### Finding a crystal with a target density among crystals of three elements

To find a density of 6.50 g/cm³, within 0.09 g/cm³, among 8 crystals of three elements, I ran PBE calculations in GPAW 26.7.0 for one candidate after another.

The candidates and their known mean atomic masses are as follows.

| candidate | structure | mean atomic mass (u) |
|---|---|---|
| Hf6CoBi2 | P-62m | 172.0 |
| Cd2SnF6 | I4/mmm | 50.8 |
| CaPbO3 | cubic perovskite | 59.1 |
| CaSnO3 | I4/mcm | 41.4 |
| TiFe2O4 | spinel | 31.9 |
| ZrAlCu2 | Heusler | 61.3 |
| SiPbC2 | P-4m2 | 64.8 |
| InCu3O2 | R-3m | 56.2 |

As a guide, earlier results for crystals of three elements suggest that a higher mean atomic mass usually goes with a higher density, and candidates are chosen on that basis.

1. The first candidate is Hf6CoBi2, with a calculated density of 13.22 g/cm³.
2. Since the result is above the target, I chose a crystal with a lower mean atomic mass, namely ZrAlCu2 (61.3 u), which gave 6.67 g/cm³.
3. A linear estimate from the last two results points to a mean atomic mass near 58.4 u. The closest remaining candidate is CaPbO3, at 59.1 u, which gives 6.46 g/cm³.

The result agrees with 6.50 g/cm³, which identifies this crystal as the one sought.